At which biaxial strain in the (0001) plane does the in-plane stress of K2CdSe2O6 (R-3m) reach -1.208 GPa, within 0.100 GPa? This is answered here by calculations with PBE in VASP 6.6.1. For reference, the available settings are -1, -0.5, +0.5 and +1 %, and no others.

We begin at -0.5 %, which gives -0.585 GPa. So far the result is too high, and more stretching needs more tensile stress. The search therefore continues with -1 %, and the value becomes -1.189 GPa. The search is complete: -1 % gives -1.189 GPa, within the tolerance.